# Selection from crystals that contain magnesium by band gap

Calculations with r2SCAN in GPAW were used to find, among 10 crystals that contain magnesium, one whose band gap is 1.4 eV, within 0.1 eV. One candidate was calculated at a time. The crystal structures had been relaxed with PBE before these calculations were made.

The mean atomic mass is already known for every candidate and is listed below:

```json
[
  {"candidate": "Mg4SnPbO8 (F-43m)", "mean atomic mass (u)": 39},
  {"candidate": "MgV2SnO8 (Amm2)", "mean atomic mass (u)": 31},
  {"candidate": "SrMg2Bi2 (P-3m1)", "mean atomic mass (u)": 111},
  {"candidate": "CaMg3F8 (Pm-3m)", "mean atomic mass (u)": 22},
  {"candidate": "Mg2SiSnO6 (R3)", "mean atomic mass (u)": 29},
  {"candidate": "MgGeN2 (R3m)", "mean atomic mass (u)": 31},
  {"candidate": "MgZnSi2N4 (Pc)", "mean atomic mass (u)": 25},
  {"candidate": "Mg2SiO4 (I4/mmm)", "mean atomic mass (u)": 20},
  {"candidate": "MgZnO2 (Cmmm)", "mean atomic mass (u)": 30},
  {"candidate": "MgCdTe2 (P3m1)", "mean atomic mass (u)": 98}
]
```

The candidates were chosen with the help of earlier results for crystals that contain magnesium, in which a higher mean atomic mass mostly goes together with a smaller band gap.

1. A value of 4.4 eV was obtained for Mg2SiO4, the first candidate.
2. To bring the result down, Mg4SnPbO8 was taken next, as its mean atomic mass of 39 u is higher. It gave 1.4 eV.

This lies within the tolerance, and the search was stopped after two runs, with this crystal as the result.